Selecting from crystals of space group C2/m a crystal with a required Young's modulus

The question in this section is which of 12 crystals of space group C2/m has a Young's modulus of 312 GPa, to within 10 GPa. The Young's modulus was calculated one candidate at a time with MACE-MPA-0 in MACE. The following table shows the volume per atom of each candidate, which was obtained in earlier calculations.

| candidate | volume per atom (Å³) |
|---|---|
| Ti2Co3Pt2Ir | 13.6 |
| La5YTa2O14 | 15.0 |
| Sc3Al2GaN6 | 10.4 |
| LaYRu4P4 | 16.5 |
| Sn4TeSeS2 | 27.6 |
| Li3Mg2 | 20.8 |
| VMnAlB2 | 9.6 |
| CsYNi4As4 | 21.1 |
| Y2Re4Si2BC | 16.0 |
| Ca6Ge2SO | 24.9 |
| Mn3CrO8 | 9.8 |
| Mg8ZnCdO10 | 10.1 |

Earlier results for crystals of space group C2/m show that those with a larger volume per atom mostly have a lower Young's modulus, and this was used to guide the choice of candidates.

1. For the first candidate, LaYRu4P4, the Young's modulus is 181 GPa.
2. As this is too low, a crystal with a smaller volume per atom was needed, and VMnAlB2, at 9.6 Å³, gives 342 GPa.
3. The last two results give a linear estimate of about 10.9 Å³ for the volume per atom. Among those left, Sc3Al2GaN6 comes nearest at 10.4 Å³, and its result is 318 GPa.

This is close enough to 312 GPa to meet the tolerance, so this crystal is the one that was wanted.